HfTi2N3 (C2/m) and biaxial strain in the (001) plane: a step-by-step search for a wanted strain normal to the plane

In this example we want to find the biaxial strain in the (001) plane at which the strain normal to the plane of HfTi2N3 (C2/m) comes to -2.018 %, within 0.200 %. We answer this with calculations using PET-OMat-S in UPET. Only -3, -1.5, +1.5 and +3 % are available as settings for the runs, and any answer must be chosen from among them.

The first run is made at -1.5 % and gives a value of 1.134 %.

With a value that is too high, we can use what physics tells us to pick the next setting. In this case a crystal that is stretched in a plane usually gets thinner across it, which points toward +3 %, and that setting gives -1.915 %.

The result lies within the tolerance, which means the search is finished. Reaching -2.018 % took two runs.